Target: a band gap of 1.60 eV, within 0.20 eV, among 10 crystals of three elements. Each candidate is calculated separately with PBE0 in PySCF 2.15.1. Lattice parameters and atomic positions come from an earlier relaxation with PBEsol.

Known mean atomic mass of the candidates:

```
candidate	structure	mean atomic mass (u)
HfTiO4	Cmmm	48.39
SrHF	half-Heusler	35.88
Cd2TeSe	P-4m2	107.85
AlCuSe2	I-42d	62.12
CdHgS2	P-4m2	94.28
Li5BiO	F-43m	37.10
Li2ICl	P3m1	44.06
Hg2TeS	P3m1	140.21
CaHF	half-Heusler	20.03
GaBP2	P3m1	35.62
```

In earlier results for crystals of three elements, mean atomic mass and band gap mostly move in opposite directions, with a higher mean atomic mass corresponding to a smaller band gap. Candidates are chosen accordingly.

1. Run 1: SrHF, band gap 6.85 eV.
2. Above target, so the next choice is CdHgS2, with a higher mean atomic mass of 94.28 u. It yields 1.70 eV.

This is within the tolerance of the target, so this crystal is the one sought.